Here we search for the biaxial strain in the (11-20) plane at which the mean nearest-neighbour distance of NaTiBrN (R3m) equals 2.361 Å to within 0.002 Å, using PBEsol in VASP. The workflow supports runs at -1, 0, +1 and +2 % and at no other settings.

The starting point is 0 %, with a result of 2.354 Å.

So far the result is too low. We know that stretching a crystal usually moves its atoms apart, and that points the search toward +1 %. The run with +1 % gave 2.360 Å.

This is close enough to the target of 2.361 Å, and the search ends after two runs.